The aim was to identify which of 12 crystals of space group P6/mmm had a density of 10.019 g/cm³ within 0.300 g/cm³. Candidates were calculated one after the other with PBE in VASP 6.6.1.

The following table contains the mean atomic mass of all candidates, which was known in advance.

```
candidate  mean atomic mass (u)
Ta3Si3N                    91.6
La2TaO2                    98.2
Zr3F2                      62.3
GaAs4                      73.9
Cs2H                       88.9
ZnIr2                     149.9
Si3Bi                      73.3
Li4HN                       7.1
ZrC3                       31.8
TaRuGe3                   100.0
ScHf2                     134.0
ScH5                        8.3
```

Candidates were chosen according to earlier findings for crystals of space group P6/mmm, in which a higher mean atomic mass mostly accompanied a higher density.

The first candidate was Si3Bi, with a calculated density of 5.631 g/cm³. This result was too low, so a crystal with a higher mean atomic mass was taken next: ScHf2, with 134.0 u, gave 9.919 g/cm³. The search among crystals ended here, as this candidate matched the target within the tolerance.